## A target minimum direct gap among crystals that contain selenium

Among 14 crystals that contain selenium, I searched for one whose minimum direct gap is 2.25 eV to within 0.08 eV. Each candidate was calculated separately with r2SCAN in the unnamed plane-wave code.

From earlier calculations I already have the formation energy for every candidate, as shown in the following table.

| candidate | formation energy (eV/atom) |
|---|---|
| SnPb6Se7 (R-3m) | -0.642 |
| Mg2SnSe3 (Immm) | -1.046 |
| ZnAg2SiSe2S2 (C2) | -0.517 |
| Mg2Zn2CdSe5 (Imm2) | -1.067 |
| Mg2ZnSe2S (Cmc2_1) | -1.308 |
| Ba3SrH6Se12N2 (P-6) | -0.591 |
| ZnCd4Te4Se (R3m) | -0.586 |
| KInSe2 (R-3m) | -1.056 |
| Zn2CdHg3Se3S3 (P31m) | -0.535 |
| MgInAgSe3 (Cm) | -0.829 |
| MgZnSe2 (R3m) | -1.139 |
| Al2Se3 (Immm) | -0.834 |
| ZnAlGaSe4 (I-4) | -0.880 |
| Na3SbSe4 (I-43m) | -0.882 |

I guide the choice by a trend seen in earlier results for crystals that contain selenium: those with a higher formation energy mostly have a smaller minimum direct gap.

I started with Al2Se3 and obtained 1.54 eV.

The result is below the target. Next came KInSe2, with a lower formation energy of -1.056 eV/atom, which gave 1.85 eV.

Since the value falls short of the target, I took MgZnSe2, whose formation energy is lower at -1.139 eV/atom. The result was 2.23 eV.

That matches the target of 2.25 eV within the tolerance, so this is the crystal I was after.